At which strain along [001] under uniaxial stress does the transverse strain of PbTe (rock salt) reach 0.06 %? A deviation of 0.01 % is allowed. The runs use PBE in VASP 6.6.1. The settings at which a calculation may be performed are restricted to -2, -1, +1 and +2 %.

The search begins at -2 %. There the value is 0.10 %. So far the result was too high. It is known that a crystal that is stretched in one direction usually shrinks across it. That pointed to -1 % as the next setting. The run gave 0.05 %. This is within the tolerance. The search ends here. Between the runs, the value 0.06 % is reached at roughly -1.20 %. This comes from interpolation.